The volume per atom of AlAgS2 (I-42d) depends on the biaxial strain in the (100) plane. The setting at which it reaches 21.03 Å³, within 0.03 Å³, is located here by calculations with PET-OMat-S+D3(BJ) in UPET. Only the settings -2, -1, 0, +1 and +2 % are accessible to calculation.

The initial run is made at 0 %. It gives 20.80 Å³. The next run uses +1 % and gives 20.92 Å³. This setting was chosen because the value so far was too low, and stretching a crystal usually gives it more volume.

A linear estimate from the last two results places the target near +1.9 %. The run is therefore made at +2 %, the closest setting available, and yields 21.03 Å³. This value lies within the tolerance, so no further runs are needed.